Calculations with r2SCAN in VASP 6.6.1 were used to determine the pressure for which CuPt (R-3m) reaches a volume per atom of 13.59 Å³, within 0.02 Å³. Calculations are available only at 0, 1.5, 3 and 6 GPa, so the answer is limited to these settings.

Starting at 0 GPa, we obtain 13.64 Å³.

It is known that pressure lowers the volume per atom. As the value so far is too high, the search turned to 1.5 GPa, where the result was 13.55 Å³. Between the neighbouring settings 0 GPa and 1.5 GPa the result crosses the target of 13.59 Å³, but neither lies within the tolerance, so no available setting fits. Of the two, 1.5 GPa comes closest with 13.55 Å³, and a linear estimate puts the target at about 0.8 GPa.